The search is for one of 9 crystals of space group P2_1 with a volume per atom of 13.78 Å³, give or take 0.80 Å³. Each candidate is calculated in turn with PBE in the unnamed plane-wave code.

The mean atomic mass of every candidate is already known:

| candidate | mean atomic mass (u) |
|---|---|
| Hf2O3 | 81.0 |
| Bi2Te2O | 137.8 |
| MgO | 20.2 |
| HfO2 | 70.2 |
| Sc2NF3 | 26.8 |
| BeCdS4 | 41.6 |
| BeH2 | 3.7 |
| C | 12.0 |
| Bi | 209.0 |

Among crystals of space group P2_1, a higher mean atomic mass has mostly gone together with a larger volume per atom in earlier results. That helps decide which candidate to try. We start with HfO2, which comes out at 12.05 Å³. That falls short of the target, which points to a higher mean atomic mass. The choice is Hf2O3, with a mean atomic mass of 81.0 u, and it comes out at 13.37 Å³. This is the crystal we were looking for.